BN (zinc blende): setting the minimum direct gap by isotropic strain

The question is which isotropic strain brings the minimum direct gap of BN (zinc blende) to 9.19 eV, within 0.04 eV. Calculations with PBEsol in the unnamed code answer it. The set of possible settings is limited to -5.06, -4, -2.79, -1.83 and 0 %.

Starting at 0 % yields 8.81 eV.

The first setting lay at the edge of the range. The resulting value was too low. The search could only continue in one direction. It continued with -1.83 %. The value there is 9.06 eV.

The linear estimate from the last two runs is about -2.78 %. The closest setting on offer is -2.79 %. The result is 9.21 eV.

This is close enough to 9.19 eV. The search is complete.